# Crystals of space group P-43m screened for reflectance at 589 nm

We calculate the reflectance at 589 nm of 11 crystals of space group P-43m one after the other with r2SCAN in VASP, until a value lies within 2 % of 68 %. Earlier calculations already provide the band gap for each candidate. These values are:

\begin{tabular}{lr}
\hline
candidate & band gap (eV) \\
\hline
Li8Al3GaRh4 & 0.0 \\
ScGa3N4 & 2.8 \\
Li8AlGa3Rh4 & 0.0 \\
Ca4H3F5 & 5.4 \\
Mg3Cd5Si4 & 0.0 \\
Sc3GaN4 & 2.4 \\
CaHF & 4.2 \\
Ca4H7F & 1.5 \\
Mg3ZnS4 & 3.6 \\
ScB3N4 & 3.3 \\
Mg7CdSi4 & 0.0 \\
\hline
\end{tabular}

The search draws on a trend seen earlier for crystals of space group P-43m: a larger band gap mostly comes with a lower reflectance at 589 nm.

We start with Sc3GaN4: 20 %. Below target, so the search moves to Li8Al3GaRh4, with a smaller band gap (0.0 eV), and obtains 69 %. This crystal fits the requirement within the tolerance, which completes the search after two runs.